### Picking a crystal from crystals of four elements by its formation energy

In this example we had 10 crystals of four elements and wanted to find one with a formation energy of -2.336 eV/atom, within 0.100 eV/atom. We calculated the formation energy with r2SCAN in VASP 6.6.1, one candidate at a time.

We began by looking up the mean nearest-neighbour distance of each candidate, which earlier calculations had already provided. These values are collected here.

| candidate | structure | mean nearest-neighbour distance (Å) |
|---|---|---|
| Na2ZnSiO4 | Pc | 1.834 |
| KScPb2O6 | Amm2 | 2.169 |
| AlGaTl4Sb6 | Pm | 2.766 |
| ZrHfTi2N4 | Cmmm | 2.196 |
| TaVBi2O8 | I-4m2 | 1.886 |
| Zn4SiSn3P8 | C2 | 2.358 |
| HfTaNb2N4 | P4mm | 2.207 |
| Ca2WTeO8 | I-4 | 1.920 |
| AlIn3Sb3N | P3m1 | 2.538 |
| Zr6FeTeS | P-6 | 2.699 |

Among crystals of four elements, a larger mean nearest-neighbour distance had mostly gone together with a higher formation energy in earlier results. This pattern helped us decide which candidate to try.

The first candidate was TaVBi2O8, and its formation energy came out as -2.208 eV/atom.

The result was above the target. We therefore picked Na2ZnSiO4, with a smaller mean nearest-neighbour distance of 1.834 Å, and got -2.382 eV/atom.

Since this matched the target of -2.336 eV/atom closely enough, we had found the crystal we wanted.